## Search across crystals that contain selenium for a given minimum direct gap

This workflow searches 9 crystals that contain selenium for a minimum direct gap of 1.287 eV, accepting results within 0.060 eV. Each candidate is calculated in turn with PBE in the unnamed plane-wave code. Below, the candidates are listed together with their mean atomic mass, which is known beforehand.

| candidate | mean atomic mass (u) |
|---|---|
| Al2Se3 (P6_1) | 58.18 |
| MgZn3Se2S2 (P3m1) | 55.31 |
| Na3SbSe4 (I-43m) | 63.33 |
| Li2CdGeSe4 (I-42m) | 64.35 |
| K2Li2GeSe4 (Fddd) | 53.40 |
| Cd4SeS3 (Pmm2) | 78.10 |
| Mg4Se3S (R3m) | 45.77 |
| Si4Se7S (C2) | 58.10 |
| In8TeSeS6 (Cm) | 82.34 |

Among crystals that contain selenium, a higher mean atomic mass has mostly gone with a smaller minimum direct gap in earlier results. The search uses this to decide which candidate to try.

The calculation for MgZn3Se2S2, the first candidate, yields a minimum direct gap of 1.454 eV. Since the value is too high, Al2Se3 is tried next because of its higher mean atomic mass of 58.18 u. Its result is 2.375 eV. This goes against expectation: Al2Se3 brings the value further from the target, so factors other than the mean atomic mass play a part. The search proceeds. Since the value is too high, Cd4SeS3 is tried next because of its higher mean atomic mass of 78.10 u. Its result is 0.816 eV. The last result is short of the target, so the search moves to Li2CdGeSe4, which has a lower mean atomic mass (64.35 u). It returns 1.323 eV. This crystal meets the target of 1.287 eV, which concludes the search after four runs.